## On the minimum direct gap of crystals that contain indium and the search for a target value

Among 11 crystals that contain indium, we seek one with a minimum direct gap of 0.39 eV within 0.07 eV. The minimum direct gap is calculated for one candidate at a time with HSEsol in VASP. Prior to these calculations, all structures had been relaxed using r2SCAN. The table below lists the previously known mean atomic mass of each candidate.

<table>
<tr><th>candidate</th><th>structure</th><th>mean atomic mass (u)</th></tr>
<tr><td>AlInAs2</td><td>P3m1</td><td>73</td></tr>
<tr><td>ScGa2InN4</td><td>P4mm</td><td>44</td></tr>
<tr><td>GaIn4As5</td><td>I-4</td><td>90</td></tr>
<tr><td>Sc5InN6</td><td>P2/m</td><td>35</td></tr>
<tr><td>AgInTe2</td><td>P-4m2</td><td>119</td></tr>
<tr><td>AlInBN3</td><td>P3m1</td><td>32</td></tr>
<tr><td>AlGa2In3P6</td><td>Cm</td><td>58</td></tr>
<tr><td>GaIn3Te2Se2</td><td>F222</td><td>103</td></tr>
<tr><td>VIn2PO8</td><td>Amm2</td><td>37</td></tr>
<tr><td>YSc3In4N8</td><td>P3m1</td><td>50</td></tr>
<tr><td>GaIn2P3</td><td>P3m1</td><td>65</td></tr>
</table>

Among crystals that contain indium, previous calculations indicate that a higher mean atomic mass generally accompanies a smaller minimum direct gap, and the selection is made accordingly.

1. The first candidate is ScGa2InN4, with a calculated minimum direct gap of 2.10 eV.
2. The result being too high, the search proceeds to AlInAs2, whose mean atomic mass of 73 u is higher. It returns 1.26 eV.
3. The linear estimate based on the preceding two results gives a mean atomic mass of roughly 103 u. We therefore calculate GaIn3Te2Se2 (103 u), the closest remaining candidate, and obtain 0.40 eV.

With this result, the desired crystal has been found after three runs in total.